The question here is which of 10 crystals that contain phosphorus has a band gap of 0.6 eV, within 0.1 eV. The band gap is calculated one candidate at a time with RPBE in GPAW 26.7.0. Structural relaxation had been done separately, with PBEsol, prior to the calculations reported here. The following table lists the candidates together with their known mean atomic mass.

```
candidate      structure  mean atomic mass (u)
In4Sb3P             Pmm2                 106.9
Au4Pb2SbP3            Cm                 141.7
Al3Ga5As4P4           Cm                  53.3
Al3SbP2            I-4m2                  44.1
B2PN                P3m1                  16.7
Ga2InP3            I-4m2                  57.9
Al6Sb3As2P            Cm                  59.0
Al2GaIn3As3P3         Cm                  65.5
AlInSbP             Pmm2                  73.6
Au3P               P-3m1                 155.5
```

The choice of candidates is guided by earlier results for crystals that contain phosphorus, in which a higher mean atomic mass mostly came with a smaller band gap.

For In4Sb3P, the first crystal calculated, the result is 0.0 eV.

To bring the value up, we go to a lower mean atomic mass. The candidate Ga2InP3, at 57.9 u, gives 1.4 eV.

A straight line through the last two results places the target at a mean atomic mass of about 85.9 u. The closest remaining candidate is AlInSbP (73.6 u), which gives 0.4 eV.

Following a straight line through the last two results, the target should lie near a mean atomic mass of 70.5 u. The closest remaining candidate, Al2GaIn3As3P3 at 65.5 u, gives 0.7 eV.

It matches the target of 0.6 eV within the tolerance, and the search stops after four runs.